The search covers 12 films that contain sulfur. Its aim is a surface energy of 0.388 J/m², within 0.010 J/m². Each step is one calculation with PBE in Quantum ESPRESSO 7.5. Each candidate has a mean nearest-neighbour distance from earlier calculations. These values are collected in the table.

| candidate | crystal structure | film | mean nearest-neighbour distance (Å) |
|---|---|---|---|
| GaW4S8(001) | F-43m | 14.7 Å | 2.34 |
| Zn2CdSe2S(010) | Cm | 8.1 Å | 2.40 |
| Pb4SeS3(10-10) | R-3m | 3.7 Å | 2.68 |
| Zn5TeSe2S2(11-20) | R3m | 8.1 Å | 2.37 |
| Zn3TeSeS(010) | Cm | 6.1 Å | 2.39 |
| Ge2TeS(010) | Cm | 8.1 Å | 2.52 |
| Pb2SeS(11-20) | R-3m | 4.3 Å | 2.76 |
| ZrCS(010) | C2/m | 7.2 Å | 1.93 |
| CdPbSeS(11-20) | R3m | 4.1 Å | 2.59 |
| Zn2Hg2SeS3(11-20) | P3m1 | 6.1 Å | 2.39 |
| Zn3Te2S(010) | Cm | 6.3 Å | 2.44 |
| BaS2(100) | Cmmm | 4.3 Å | 2.41 |

The choice of candidate follows a rule for films that contain sulfur. In earlier results, a larger mean nearest-neighbour distance mostly came with a lower surface energy.

Candidate one is Zn3Te2S(010). The calculated value is 0.269 J/m².

The target is higher. Hence Zn5TeSe2S2(11-20) is tried, whose mean nearest-neighbour distance is smaller at 2.37 Å. Its value is 0.230 J/m².

The calculation for Zn5TeSe2S2(11-20) did not bring the target closer. Clearly the mean nearest-neighbour distance does not decide alone. The search continues. A result that is too low calls for a smaller mean nearest-neighbour distance. The candidate GaW4S8(001) has 2.34 Å. It yields 0.392 J/m².

The crystal matches the target within the tolerance. No further candidates are needed.